Target minimum direct gap of TaAlO4 (Cmc2_1) reached through the biaxial strain in the (001) plane

For TaAlO4 (Cmc2_1), the biaxial strain in the (001) plane giving a minimum direct gap of 3.045 eV (within 0.020 eV) is determined by a series of PBE runs in SIESTA. Prior to these calculations, the structures had been relaxed with PBEsol. Calculations are available for 0, +0.75, +1.5 and +2.25 % only.

Starting at 0 %, a value of 3.201 eV is obtained. A value that is too high was obtained in the first run, which used the extreme setting. Only one side is therefore left, and +0.75 % is run next, giving 3.037 eV.

The target is thus met within the tolerance after two runs. For exactly 3.045 eV, interpolation between the runs suggests a setting of about +0.713 %.